This section determines, by PBE calculations in Quantum ESPRESSO 7.5, the biaxial strain in the (001) plane that brings the volume per atom of Pt (fcc) to 15.41 Å³ with a tolerance of 0.03 Å³. Only the settings -3, -1.5, 0, +1.5 and +3 % are available for these runs.

Run one is made at 0 % and gives 15.61 Å³.
The value so far is too high. Since stretching a crystal usually gives it more volume, the next setting lies on the side this indicates, and -3 % gives 15.31 Å³.
A straight line through the last two runs reaches the target at about -2.0 %. The nearest available setting is -1.5 %, which gives 15.47 Å³.
None of the available settings gives a result within tolerance. The nearest is -1.5 %, at 15.47 Å³. The target, 15.41 Å³, lies between the results for the neighbouring settings -3 % and -1.5 %, and a straight line between these reaches it at about -2.1 %.